Finding the biaxial strain in the (0001) plane that gives GaAlAs2 (P3m1) a chosen volume per atom

The aim is to find the biaxial strain in the (0001) plane at which GaAlAs2 (P3m1) has a volume per atom of 23.770 Å³, within 0.070 Å³. The runs use r2SCAN in GPAW. Runs can be made at 0, +1.2, +2.4 and +3.6 % only.

A first calculation at 0 % yields 22.924 Å³. So far the value was too low. The search moved to +1.2 % because stretching a crystal usually gives it more volume. This run gave 23.368 Å³.

A linear estimate from the last two runs puts the target near +2.3 %. The closest setting is +2.4 %, which gives 23.819 Å³. This is within the tolerance, and the search ended.